### Setting the density of states near the Fermi level of VClO (single layer) by biaxial strain in its plane

The target is a density of states near the Fermi level of 0.766 states/eV per atom for VClO (single layer), within 0.004 states/eV per atom. I varied the biaxial strain in its plane and calculated each setting with PBEsol in VASP 6.6.1. Any run would have to use one of -2, -1, 0, +1 and +2 %.

At 0 %, the first result is 0.795 states/eV per atom. That is too high. One run doesn't show which way to go, so I made a second one at +1 %. It gives 0.776 states/eV per atom.

The change went the right way but fell short. Going on to +2 % gives 0.765 states/eV per atom. This is close enough to 0.766 states/eV per atom. The search ends after three runs.